### Biaxial strain in the (001) plane and the volume per atom of TiSnPb2O6 (P4mm)

We search for the biaxial strain in the (001) plane that brings the volume per atom of TiSnPb2O6 (P4mm) to 13.074 Å³ within 0.010 Å³, using PBEsol in GPAW. The setup permits calculations at -1, 0, +1 and +2 % and at no other settings.

The search begins at 0 %, which gives 12.990 Å³. The current result is too low, and stretching a crystal usually gives it more volume. The search therefore tries +2 % next and obtains 13.214 Å³. A linear estimate from the last two results points to roughly +0.7 %, so the next run goes to +1 %, the closest available setting, and returns 13.080 Å³. That meets the target of 13.074 Å³ within the tolerance, and the search stops.

The runs described above appear below in chronological order.

```
strain (%),volume per atom (Å³)
0,12.990
2,13.214
1,13.080
```